### Which pressure gives Rh5B4 (P6_3/mmc) the lattice parameter a we want?

For Rh5B4 (P6_3/mmc), the aim is a lattice parameter a of 3.3364 Å, within 0.0007 Å. The question is what pressure gets there, and PET-OMat-S calculations in UPET answer it. Not every setting is open to calculation. Runs can be carried out at 0, 2, 4 and 6 GPa only.

At 0 GPa, the starting point, the result is 3.3417 Å. It is well established that pressure usually shortens the lattice parameters. Given that the current value is too high, 2 GPa is the natural next choice, and it yields 3.3368 Å. At 2 GPa, with 3.3368 Å, the target of 3.3364 Å is reached within the tolerance.